The search described below seeks the biaxial strain in its plane at which Ge2SeS (single layer) has an ionisation energy of 4.879 eV, within 0.030 eV, with every run done with HSE06@PBE in GPAW 26.7.0. The geometries were taken from an earlier relaxation with PBE. Runs are available at -1, 0, +1 and +2 % and at no other settings, which means the setting in question can only be one of these.

The first run, at 0 %, gives 5.079 eV. This is too high, and since one run alone does not show which way to go, a second run is made at +1 %, giving 5.308 eV.

Drawing a straight line through the two most recent points puts the target at roughly -0.9 %, and the run at -1 %, the nearest available setting, yields 4.887 eV. That is close enough to 4.879 eV to fall within the tolerance, and no further runs were needed.